## Setting the density of Ga5As2P3 (C2) through control of biaxial strain in the (010) plane

Calculations with r2SCAN in VASP serve to establish the biaxial strain in the (010) plane at which Ga5As2P3 (C2) attains a density of 4.687 g/cm³, within 0.008 g/cm³. The available runs are restricted to the settings -3, -2, -1 and 0 %.

The search starts at 0 %, where the result is 4.637 g/cm³.

The last value was too low. Because stretching a crystal usually lowers its density, the search continued at −2 %, where the value is 4.745 g/cm³.

The last two results, joined by a straight line, reach the target at roughly −0.9 %. At −1 %, the nearest available setting, the result is 4.689 g/cm³.

This lies within the tolerance, and the search is complete after three runs.